Which of 13 point defects in crystals that contain magnesium has a maximum gap near the Fermi level of 2.036 eV, to within 0.080 eV? To answer this, the maximum gap near the Fermi level is calculated for individual candidates in turn, using LDA in CP2K 2026.2.

The following table summarises the distance to the site's neighbours of the candidates, taken from earlier calculations.

| candidate | crystal structure | defect | mean distance to neighbours (Å) |
|---|---|---|---|
| MgSc2Se4 | I4_1/amd | Bi-doped, cell of 28 atoms | 2.74 |
| Mg2ZnO3 | P3m1 | 8.33% Al | 1.80 |
| Mg3Zn5S8 | Pm | Al-doped, cell of 32 atoms | 2.30 |
| MgHgS2 | R3m | Ga-doped, +1.5% biaxial strain in the (0001) plane, cell of 28 atoms | 2.31 |
| Mg2ZnCdO4 | Pm | 12.5% Bi | 2.27 |
| Mg4CdS5 | R3m | 20% I | 3.04 |
| MgZnO2 | Cm | La-doped, cell of 24 atoms | 2.25 |
| Mg2Ge | antifluorite | Sn-doped, cell of 24 atoms | 2.82 |
| MgZn3Hg2Te6 | Cm | 16.7% As | 2.52 |
| MgZn5O6 | R3 | 8.33% Cl | 2.42 |
| MgPSe3 | – | 25% Si, sheet | 2.24 |
| MgSiO3 | Imm2 | 16.7% Al | 1.87 |
| Mg6ZnCdO8 | P2/m | 6.25% F | 2.24 |

Previous results for point defects in crystals that contain magnesium suggest that a larger distance to the site's neighbours is mostly accompanied by a smaller maximum gap near the Fermi level. The next candidate is chosen on this basis.

1. The initial candidate is Mg2ZnCdO4 with 12.5% Bi, which gives 1.448 eV.
2. Since the result falls short of the target, the next candidate should have a smaller distance to the site's neighbours. This is MgPSe3 with 25% Si (2.24 Å), which gives 2.013 eV.

This crystal meets the target of 2.036 eV within the tolerance and is the one sought.